Adjusting pressure to reach a target lattice parameter a for KYS2 (R-3m)

Question: at which pressure does the lattice parameter a of KYS2 (R-3m) reach 3.95 Å, within 0.01 Å? Answered with CHGNet 0.3.0+D3(BJ) calculations in the chgnet package. Calculations can be done at 0, 1, 2 and 3 GPa only.

Starting at 3 GPa, the result is 3.93 Å. The last result is too low, and pressure usually shortens the lattice parameters. The next run therefore uses 1 GPa and gives 3.98 Å.

The last two points put the target near 2.2 GPa on a straight line. Run at 2 GPa, the nearest available, gives 3.95 Å. This meets the target within the tolerance, and no further runs are needed.